Locating the biaxial strain in the (001) plane at which ZnCd3Te4 (Cm) attains a given density

We seek the biaxial strain in the (001) plane at which the density of ZnCd3Te4 (Cm) equals 5.894 g/cm³ to within 0.020 g/cm³. The calculations use PET-OMAD-S as implemented in UPET. Runs are limited to -3, -1.5, 0, +1.5 and +3 %, and no intermediate settings are available.

The first run, at 0 %, gives 5.810 g/cm³.

So far the value is too low. It is known that stretching a crystal usually lowers its density. The search therefore moves to -1.5 %, which gives 5.893 g/cm³.

The deviation from the target is now within the tolerance. In all, two runs were made.